The task is to find, among 9 crystals that contain oxygen, a crystal with a shear modulus of 33.80 GPa, within 2.00 GPa. Candidates are calculated one after another with SevenNet-l3i5 in SevenNet.

For each candidate, the formation energy has already been calculated. These values are collected in the following table.

| candidate | structure | formation energy (eV/atom) |
|---|---|---|
| ZnCu2SiO4 | P-3m1 | -1.04 |
| Sr2NbGaO6 | P4/mmm | -2.61 |
| Sr2HfTiO6 | Amm2 | -3.25 |
| YTaO4 | Cmmm | -3.13 |
| Ca2NbAlO6 | Fm-3m | -2.90 |
| NbAsO4 | Cmmm | -1.77 |
| SnSiO4 | F-43m | -1.98 |
| SrHf2PbO6 | P4/mmm | -2.95 |
| Mg2GaInO5 | P6_3/mmc | -2.16 |

For crystals that contain oxygen, earlier results indicate that a higher formation energy mostly goes with a lower shear modulus, and the choice of candidates is guided by this.

The search opens with SrHf2PbO6. Its shear modulus is 87.56 GPa. This is too high, so a crystal with a higher formation energy is chosen next: ZnCu2SiO4, with a formation energy of -1.04 eV/atom. It gives 34.90 GPa. With this value the target of 33.80 GPa is met within the tolerance, and this crystal is taken as the one sought.